We look for the biaxial strain in the (0001) plane at which SrGaGeH (P3m1) has a mean nearest-neighbour distance of 2.1408 Å. A difference of 0.0020 Å is allowed. The runs use vdW-DF-C09 in SIESTA. The available settings are 0, +1, +2 and +3 %. Runs at any other setting are not possible.

We begin with 0 % and obtain 2.1296 Å. With the value too low, and knowing that stretching a crystal usually moves its atoms apart, we choose +2 %. This run gives 2.1508 Å. The linear estimate from the last two runs is about +1.1 %. The closest setting we can use is +1 %. There the result is 2.1402 Å. This is close enough to 2.1408 Å. The search ends after three runs.